## Matching a target density of states near the Fermi level among crystals that contain tungsten

Among 13 crystals that contain tungsten, we look for a crystal whose density of states near the Fermi level equals 0.49 states/eV per atom within 0.02 states/eV per atom. Each candidate is calculated in turn with RPBE in SIESTA 5.4.2. The calculations start from structures relaxed with PBEsol. We list the known mean atomic mass of all candidates below.

| candidate | structure | mean atomic mass (u) |
|---|---|---|
| TaWGe4 | Cmmm | 109 |
| TiWO5 | Amm2 | 45 |
| W2MoSi6 | C2/m | 70 |
| Pt2Ir2WMo3 | Pmm2 | 156 |
| W3Mo2 | Fmmm | 149 |
| RuWO4 | Cmmm | 58 |
| WGe2 | I4/mmm | 110 |
| WC | WC type | 98 |
| TaWAs4 | Cmmm | 111 |
| CoW2B2 | Immm | 90 |
| Ta2W3 | Fmmm | 183 |
| Ba2CuWO6 | I4/mmm | 62 |
| WN | wurtzite | 99 |

We rely on earlier results for crystals that contain tungsten, in which a higher mean atomic mass mostly accompanies a higher density of states near the Fermi level, to select among the candidates. A first calculation for RuWO4 gives 0.46 states/eV per atom. To bring the value up, we select Ba2CuWO6, whose mean atomic mass of 62 u is higher, and obtain 0.26 states/eV per atom. Here Ba2CuWO6 breaks the expected trend, ending further from the target, and mean atomic mass therefore cannot decide alone. The search continues. Since the result is too low, the next candidate has a higher mean atomic mass. For WGe2 (110 u), we obtain 0.26 states/eV per atom. The value falls short of the target, and we choose Pt2Ir2WMo3, whose mean atomic mass is higher at 156 u. It gives 0.52 states/eV per atom. A linear estimate from the last two points suggests a mean atomic mass near 151 u. The closest remaining candidate is W3Mo2, at 149 u, giving 0.49 states/eV per atom. This crystal is the one sought, and the search ends.